### Maximum zone-centre phonon frequency without LO shift of ScNi2 (cubic Laves) as a function of pressure

For ScNi2 (cubic Laves), the pressure is sought at which the maximum zone-centre phonon frequency without LO shift equals 383.7 cm⁻¹ to within 2.0 cm⁻¹. Each run uses PBEsol in VASP 6.6.1. The available settings are limited to 0, 2.5, 5 and 10 GPa.

At 0 GPa, the first run yields 339.0 cm⁻¹.

The value from the first run, at the end of the range, is too low. The search therefore continues on the one remaining side with 2.5 GPa, which yields 351.0 cm⁻¹.

The last two runs, joined by a straight line, point to about 9.3 GPa. At 10 GPa, the nearest available setting, the result is 383.4 cm⁻¹.

The target value 383.7 cm⁻¹ is reached within the tolerance, which ends the search.